## Band gap of crystals of space group P-4m2: locating a target value

Task: find, among 11 crystals of space group P-4m2, a crystal whose band gap is 0.72 eV (tolerance 0.04 eV). Method: PBEsol, program: FLEUR MaX-R8.1, one candidate per run.

The mean atomic mass is already known for each candidate and is listed below.

```
candidate   mean atomic mass (u)
HgSnS2                      95.9
ZrHfNi2Sn2                 104.1
CsKCdSe2                    88.5
AlInBi2                    139.9
Cu2IBr                      83.5
SiSnC2                      42.7
BeHgS2                      68.4
GeSn2Pb4C                  143.9
HfNbO4                      55.9
Fe3Pt                       90.7
Al4AsP3                     34.5
```

The choice is guided by earlier results for crystals of space group P-4m2: in these, a higher mean atomic mass mostly comes with a smaller band gap. For Al4AsP3, the first candidate, the calculated band gap is 1.26 eV. The last result is too high, so the next candidate has a higher mean atomic mass: BeHgS2, with 68.4 u. It gives 1.08 eV. Fitting a straight line to the last two results gives a mean atomic mass of roughly 136.2 u. Of those left, AlInBi2 (139.9 u) is nearest, and its value is 0.00 eV. A straight line through the last two results puts the target at a mean atomic mass of about 92.2 u. Of the remaining candidates, Fe3Pt comes nearest (90.7 u). It gives 0.00 eV. Too low. Next is a crystal with a lower mean atomic mass, namely Cu2IBr (83.5 u), which gives 0.72 eV. This is the crystal that was looked for. The search took five runs.